The aim here is to find the strain along [0001] under uniaxial stress at which Ga5As2P3 (R3m) has a minimum direct gap of 1.198 eV, give or take 0.002 eV. Each run uses PBE+D3(BJ) in SIESTA. The structures used here had been relaxed beforehand with a different method, PBEsol. Runs can be done only at -1, -0.5, 0, +0.5 and +1 %, and at no other settings.

Run one is at 0 % and comes out at 1.176 eV. The value is too low so far. One run is not enough to tell which direction helps, so we try +0.5 % next, which gives 1.199 eV. That falls within tolerance, which finishes the search in two runs.